Tuning the density of La2GeI2 (R-3m) by pressure

The question for this entry: at which pressure does the density of La2GeI2 (R-3m) reach 6.3 g/cm³, within 0.1 g/cm³? We answer it with rev-vdW-DF2 calculations in VASP 6.6.1. The setup allows runs at 0, 2, 4, 6 and 8 GPa and at nothing in between.

Our first setting is 4 GPa. It gives 6.0 g/cm³. The value so far is too low. Since pressure raises the density, the next setting to try is 8 GPa, which gives 6.5 g/cm³. From the last two runs, a straight line predicts the target at roughly 6.4 GPa. The nearest setting on offer is 6 GPa. It yields 6.3 g/cm³. This is close enough to the target of 6.3 g/cm³, and the search stops after three runs.